The pressure required for AlInTe3 (P6_3/mmc) to have a mean nearest-neighbour distance of 2.71 Å, within a tolerance of 0.01 Å, is found through a series of PET-OMat-S calculations in UPET. Runs can be carried out at 0, 2, 4 and 6 GPa, and at no other setting.

The opening run is made at 4 GPa and gives 2.74 Å. The value obtained so far is too high. Since pressure usually brings the atoms closer together, the next run uses 6 GPa, which gives 2.71 Å. The target of 2.71 Å is thereby met within the tolerance, and the search ends after two runs.